Question: at what pressure does the lattice parameter c of HfPbSO2 (P4/mmm) reach 5.0196 Å, within 0.0100 Å? I answered this with PET-MAD-S 1.6 calculations in UPET. Only 0, 3, 6, 9 and 12 GPa can be run, and nothing in between.

A first run at 0 GPa yields 5.1406 Å.

The last value is too high, and pressure usually shortens the lattice parameters. The next setting is therefore 6 GPa, with a result of 5.0169 Å. This meets the target within the tolerance. Total: two runs.